This search looks for the biaxial strain in the (001) plane that brings the density of Ga2In2GeO8 (C2/m) to 5.888 g/cm³ (tolerance 0.010 g/cm³). Calculations use PBEsol in VASP 6.6.1. The available settings are limited to -3, -2, -1 and 0 %, and the answer must be sought among these.

At -2 % the first run comes out at 5.954 g/cm³. The value so far is too high. Since stretching a crystal usually lowers its density, the next run uses 0 %, which gives 5.819 g/cm³.

A straight line through the last two runs hits the target at about -1.0 %. The nearest available setting is -1 %, which gives 5.886 g/cm³. Close enough to 5.888 g/cm³, so we're done.